# On the pressure at which Y2TaNbO8 (P2) attains a set lattice parameter c

Sought: the pressure at which the lattice parameter c of Y2TaNbO8 (P2) reaches 5.24 Å, within 0.01 Å. This is answered by calculations with r2SCAN in VASP. Only the settings 0, 4, 8 and 12 GPa can be used for runs.

At 0 GPa, the first result is 5.31 Å. The value so far is too high. Since pressure usually shortens the lattice parameters, 4 GPa was run next. It gave 5.28 Å. The last two runs, joined by a straight line, point to about 9.3 GPa. At 8 GPa, the nearest available, 5.24 Å is obtained. This is close enough to the target. The search was completed in three runs.